Calculations with PBEsol in VASP 6.6.1 tell us at which share of Sb replaced by As the lattice parameter a of Mg3Sb2 (C2/m) equals 7.7240 Å within 0.0300 Å. Only the settings 0, 25, 50, 75 and 100 % are available for a run, and the search stays within them.

The search begins at 0 %, which gives 7.8656 Å.

The search starts at the end of the available range, but the value there is too high. As a result, every remaining candidate lies on one side, and 25 % comes next. It yields 7.7274 Å.

This meets the target of 7.7240 Å within the tolerance, after two runs in total.